The goal was to identify which of 11 crystals that contain germanium has a density of states near the Fermi level of 0.19 states/eV per atom to within 0.02 states/eV per atom. For this purpose, the density of states near the Fermi level was calculated with PW91 in GPAW 26.7.0, one candidate after another. All calculations were performed on structures that had previously been relaxed with LDA. The table below gives the known mean atomic mass for every candidate.

```
candidate	structure	mean atomic mass (u)
Hf2GeSnC2	P3m1	95.39
Si4GeC	Imm2	32.83
Ta2GeSnC2	P3m1	96.21
Zr2Ni2SiGe3	Pm	68.23
Si3Ge3C2	P3m1	40.77
Si2GeSnC2	P3m1	45.26
InGeSbSe4	I-4m2	89.30
Mn2Al2GePb	P4mm	73.94
Si2GeSn	Pmma	61.88
GeSnPb2C2	P3m1	104.96
Ti2GeSnC2	P3m1	51.85
```

The choice of candidates was guided by earlier results for crystals that contain germanium, in which a higher mean atomic mass mostly goes together with a higher density of states near the Fermi level.

The search started with Hf2GeSnC2, whose density of states near the Fermi level comes out as 0.33 states/eV per atom.

The value exceeds the target, and we therefore selected Zr2Ni2SiGe3, whose mean atomic mass of 68.23 u is lower. Its calculation gives 0.31 states/eV per atom.

As the value lies above the target, the search continued with Ti2GeSnC2, which has a lower mean atomic mass of 51.85 u and gives 0.46 states/eV per atom.

The value for Ti2GeSnC2 departs further from the target, against the expected trend, so the mean atomic mass evidently does not determine the outcome on its own. We nevertheless continued the search. As the value lies above the target, the search continued with Si4GeC, which has a lower mean atomic mass of 32.83 u and gives 0.04 states/eV per atom.

A straight line through the last two results puts the target at a mean atomic mass of about 39.62 u. Of those left, Si3Ge3C2 comes nearest (40.77 u), and it gives 0.21 states/eV per atom.

Its value matches the target of 0.19 states/eV per atom within the tolerance, so this is the crystal that was sought.